For TiVGe4 (F222), the biaxial strain in the (001) plane is sought at which the volume per atom equals 13.963 Å³, within 0.030 Å³. Calculations with LDA, carried out in CP2K 2026.2, provide the answer. Only the settings -2.4, -1.6, -0.8 and 0 % are accessible to calculation.

At 0 %, the starting point, the result is 14.484 Å³. The value obtained so far is too high. Since stretching a crystal usually gives it more volume, the next run is made at -0.8 %, which gives 14.310 Å³. According to a straight line through the last two points, the target lies at about -2.40 %. Of the available settings, -2.4 % is nearest. It yields 13.963 Å³. The result is thus close enough to the target, and the search is complete after three runs.

The table below records each run in the sequence in which it was performed.

\begin{tabular}{lr}
\hline
strain (\%) & volume per atom (Å³) \\
\hline
0 & 14.484 \\
-0.8 & 14.310 \\
-2.4 & 13.963 \\
\hline
\end{tabular}